This section looks at the mean nearest-neighbour distance of ZrHf (WC type). We look for the pressure where it equals 3.06 Å, within 0.01 Å. All runs use PET-OMAD-S in UPET. Only the following settings are possible for the runs: 0, 1.5, 3, 4.5 and 6 GPa.

We begin with a run at 0 GPa. It gives 3.12 Å. It is known that pressure usually brings the atoms closer together. The current value is too high, so the next setting was 1.5 GPa. This run gave 3.10 Å. From the last two runs, a straight line puts the target near 4.5 GPa. We use 4.5 GPa, which is nearest. This gives 3.08 Å. The last two runs give a linear estimate of about 7.5 GPa. The nearest available setting is 6 GPa. It gives 3.06 Å. This is within the tolerance of the target, so the search ends.